Locating the biaxial strain in the (110) plane that yields a desired mean nearest-neighbour distance for Si (diamond)

Using CP2K 2026.2 with LDA, we search for the biaxial strain in the (110) plane that brings the mean nearest-neighbour distance of Si (diamond) to 2.3400 Å within 0.0010 Å. The accessible settings are restricted to -1, 0, +1 and +2 %.

We start at 0 % and obtain 2.3337 Å. +2 % is chosen next because the value is too low and stretching a crystal usually moves its atoms apart. This run gives 2.3464 Å. Linear estimation from the two latest runs gives about +1.0 %. The nearest available setting is +1 %, which returns 2.3399 Å. After three runs, +1 % satisfies the target with a value of 2.3399 Å.